For SiGe2SnO8 (P-1), we search for the biaxial strain in the (001) plane that brings the mean nearest-neighbour distance to 1.8474 Å within 0.0005 Å. Each run is an MS2 calculation in GPAW. Only the settings -0.5, 0, +0.5 and +1 % can be computed, and the search is restricted to these values.

The search begins at +0.5 %, with a result of 1.8508 Å.

The result so far is too high, and stretching a crystal usually moves its atoms apart. On that basis the search continues with −0.5 %, which returns 1.8436 Å.

Drawing a straight line through the last two results, we expect the target at about +0.03 %. The nearest setting we can use is 0 %, and it gives 1.8472 Å.

The result lies within the tolerance, which completes the search after three runs.

The runs discussed above are listed in the table that follows, in the order they were performed.

```
strain (%)  mean nearest-neighbour distance (Å)
0.5                                      1.8508
−0.5                                     1.8436
0                                        1.8472
```